Problem: find a crystal among 11 crystals that contain cobalt with a transverse speed of sound of 3.08 km/s, within 0.05 km/s. Method: calculate the transverse speed of sound with PET-OMat-S in UPET 0.3.1, candidate by candidate.

Below, each candidate is listed with its mean atomic mass, which is known beforehand.

| candidate | mean atomic mass (u) |
|---|---|
| CoNi12PdPt2 (Fmm2) | 78.74 |
| Fe3Co4Ni2Sn3 (P-3m1) | 73.07 |
| Ta2Co4Si3Ge (Amm2) | 75.45 |
| AlCo (CsCl type) | 42.96 |
| CoCu2Pt2Rh (Pmm2) | 113.18 |
| Co2NiRu (P3m1) | 69.41 |
| Ga3Co2Ir (P4/mmm) | 86.54 |
| TaCo (CsCl type) | 119.94 |
| Co3Ni4Pd (P2/m) | 64.75 |
| CoRh (Cmcm) | 80.92 |
| TiAlCoPt (Pmmm) | 82.22 |

In crystals that contain cobalt, as earlier results show, the transverse speed of sound is mostly lower where the mean atomic mass is higher. This points to which candidate to take.

First, CoCu2Pt2Rh is calculated. The result is 2.29 km/s. To bring the value up, we pick a crystal whose mean atomic mass is lower: Ga3Co2Ir, at 86.54 u. The result is 2.48 km/s. Since the value is too low, we choose Co3Ni4Pd, whose mean atomic mass is lower, at 64.75 u. Its result is 3.06 km/s. This is the crystal we were looking for, so the search ends here.